A target shear modulus among crystals that contain titanium

The aim is a shear modulus of 31.77 GPa, within 5.00 GPa, among 10 crystals that contain titanium. Each candidate gets its own PET-OMAD-S calculation in UPET.

The table below collects the formation energy of each candidate, known from previous calculations.

| candidate | formation energy (eV/atom) |
|---|---|
| TiTa2NbSi4 (Pmm2) | −0.4375 |
| Ti3PbB (Pm-3m) | −0.4068 |
| TiCu (CsCl type) | −0.0440 |
| TiMoCN (P3m1) | −0.6465 |
| Ti5Ru4W (P4/mmm) | −0.5919 |
| ZrHf2TiSi4 (Pm) | −0.9071 |
| Ti3VC2N2 (R-3m) | −1.3788 |
| TiAlMo2 (P4/mmm) | −0.0689 |
| TiTaMo2 (Heusler) | −0.1120 |
| Ti2WSi3Ge3 (C2) | −0.4535 |

Among crystals that contain titanium, a higher formation energy has mostly gone with a lower shear modulus in earlier results, so the choice is made with that in mind.

TiTa2NbSi4 is calculated first and gives 67.70 GPa.

Too high. Next is TiTaMo2, which has a higher formation energy (−0.1120 eV/atom), giving 34.39 GPa.

That meets the target: TiTaMo2 comes out at 34.39 GPa. Total: two runs.